I looked for the pressure at which the lattice parameter c of MgZn2O3 (R3) reaches 15.5553 Å, within 0.0300 Å, by calculating it with SevenNet-0 in SevenNet 0.13.0. Only 0, 5, 10 and 15 GPa can be used as settings.

Starting at 0 GPa, I obtain 15.7674 Å.

The value so far is too high. Since pressure usually shortens the lattice parameters, I moved to 5 GPa, which gave 15.5618 Å.

The value is within the tolerance, so the search was complete after two runs.